Using r2SCAN in the unnamed plane-wave code, we calculate the band gap of 13 films that contain indium in sequence until one reaches 0.694 eV within 0.090 eV. Earlier calculations give the mean nearest-neighbour distance of each candidate:

```
candidate          crystal structure                     film  mean nearest-neighbour distance (Å)
InBiSbAs(11-20)                  R3m                    4.1 Å                                2.743
In3Ru(100)                         –  10 Å, In at the surface                                2.668
ScInCdO4(11-20)                  R3m                    3.4 Å                                2.045
Al2GaIn3N6(010)                   Cm                    5.0 Å                                1.897
ZnInAsSe(11-20)                  R3m                    8.3 Å                                2.475
InCd2Te3(001)                      –   9 Å, Cd at the surface                                3.011
Al2In2PN3(010)                    Cm                    5.3 Å                                1.963
Al2In2CoAu(11-20)               R-3m                    6.3 Å                                2.487
In8Cu3Ag3Sn4(100)                  –  10 Å, Sn at the surface                                2.737
Th2In3Pb3(111)                     –  11 Å, In at the surface                                3.295
Al2In3As5(11-20)                 R3m                    6.3 Å                                2.531
La2InNi2(100)                 P4/mbm                    7.5 Å                                2.584
MgGaInO4(11-20)                  R3m                    6.7 Å                                1.944
```

Guided by earlier results for films that contain indium, in which the band gap is mostly smaller where the mean nearest-neighbour distance is larger, the search proceeds accordingly.

We start with Th2In3Pb3(111), which gives 0.000 eV. The result falls short of the target. We turn to InCd2Te3(001), whose mean nearest-neighbour distance is smaller at 3.011 Å, and obtain 0.000 eV. This is too low, so a crystal with a smaller mean nearest-neighbour distance follows: In3Ru(100), with 2.668 Å. It gives 0.000 eV. The value is too low. Next comes ZnInAsSe(11-20), with a smaller mean nearest-neighbour distance of 2.475 Å, giving 1.657 eV. Drawing a straight line through the last two results suggests a mean nearest-neighbour distance near 2.587 Å. The nearest remaining candidate is La2InNi2(100) (2.584 Å), giving 0.000 eV. A linear estimate from the last two results places the target near a mean nearest-neighbour distance of 2.538 Å. The closest remaining candidate, Al2In3As5(11-20) at 2.531 Å, yields 0.748 eV. With the target of 0.694 eV met, this crystal is the one sought, found after six runs.